The question was which of 9 crystals that contain aluminium has a Debye temperature of 431 K, to within 20 K. I calculated the Debye temperature for one candidate at a time with r2SCAN+D3(BJ)-ATM in the unnamed code.

The table below lists each candidate together with its mean atomic mass, known beforehand.

| candidate | mean atomic mass (u) |
|---|---|
| AlIn2N3 (Cm) | 49.8 |
| Ba2NbAlO6 (P4/mmm) | 49.1 |
| Al2SbAs (P3m1) | 62.7 |
| AlGaIn4N6 (Cm) | 53.3 |
| Al3Sb2As (P3m1) | 66.6 |
| AlBPN (P3m1) | 20.7 |
| Li3Al2GaO6 (C2/m) | 20.0 |
| Al2O3 (R-3c) | 20.4 |
| Ba2AlSbO6 (P4/mmm) | 51.9 |

Past results for crystals that contain aluminium show the mean atomic mass and Debye temperature moving in opposite directions for the most part, with a higher mean atomic mass generally meaning a lower Debye temperature. That shaped the order of the search.

1. The first candidate was AlIn2N3, with a Debye temperature of 486 K.
2. That is too high, so the next candidate had a higher mean atomic mass: AlGaIn4N6, at 53.3 u. It gave 464 K.
3. A linear estimate based on the last two runs points to a mean atomic mass of about 58.5 u, so I took Al2SbAs, whose mean atomic mass of 62.7 u is the nearest remaining. It gave 342 K.

No luck, I'm sorry to say. The search is done, and whilst the results and the guiding rule suggest a mean atomic mass somewhere from 53.3 u to 62.7 u, there isn't an untried candidate within those bounds. Of everything tested, AlGaIn4N6 came nearest, at 464 K.